We search 11 films with (001) faces for an ionisation energy of 7.0 eV, within 0.1 eV. Each candidate is calculated in turn with HSE06 in VASP 6.6.1. The crystal structures had been relaxed with PBEsol before these calculations.

The band gap of each candidate is known from earlier calculations. The values are listed below.

| candidate | crystal structure | film | band gap (eV) |
|---|---|---|---|
| Si(001) | diamond | 13.6 Å, H-capped | 1.67 |
| Rb2CaH3Br(001) | – | 15 Å, Br at the surface | 4.80 |
| KCl(001) | rock salt | 15.6 Å | 6.25 |
| SiGeO4(001) | P-42_1m | 5.6 Å | 4.73 |
| SnS2(001) | Fd-3m | 7.8 Å | 1.94 |
| TiO2(001) | Pbcn | 12.2 Å | 3.94 |
| Zn3W3Se4O8(001) | – | 7 Å, Se at the surface | 0.70 |
| Cs2KI3(001) | – | 10 Å, Cs at the surface | 4.53 |
| InI(001) | Cmcm | 9.4 Å | 2.16 |
| HfTiO4(001) | P2/c | 5.0 Å | 4.44 |
| SiSn(001) | Pmma | 18.1 Å, H-capped | 0.62 |

In earlier results for films with (001) faces, the band gap and the ionisation energy mostly rise together. A larger band gap thus points to a higher ionisation energy. This guides the choice. For InI(001), the first candidate, the ionisation energy is 5.4 eV. Since the result is too low, HfTiO4(001) comes next. Its band gap of 4.44 eV is larger. The calculation gives 7.0 eV. The crystal matches the target within the tolerance. The search ends.